At which strain along [001] under uniaxial stress does the uniaxial stress of FeNi (P4/mmm) reach −0.9 GPa, within 0.1 GPa? Calculations with EAM in LAMMPS answer this. Runs are possible only at -1.6, -0.8, +0.8 and +1.6 %.

Starting at −0.8 % yields −0.5 GPa.

The value so far is too high. Since more stretching needs more tensile stress, the next run moves to −1.6 %, which gives −0.9 GPa. This falls within the tolerance, so the search for −0.9 GPa ends with two runs.